At which share of P replaced by As does the volume per atom of AlP (zinc blende) come to 20.447 Å³, within 0.100 Å³? I answered this with calculations using PET-MAD-S 1.6+D3(BJ) in UPET. Only 0, 25, 50, 75 and 100 % can be used as settings.

At 75 %, the first calculation yields 21.986 Å³. The value is too high. Since one run alone does not indicate the direction, I tried 25 % next and obtained 20.792 Å³. Drawing a straight line through the two most recent results puts the target at roughly 11 %. The nearest setting I can use is 0 %. It gives 20.238 Å³. Since the target of 20.447 Å³ lies between the results of the adjacent settings 0 % and 25 %, and neither is within the tolerance, the search stops here without a match. I take 0 % as the closest setting (20.238 Å³). A linear estimate puts the target at about 9 %.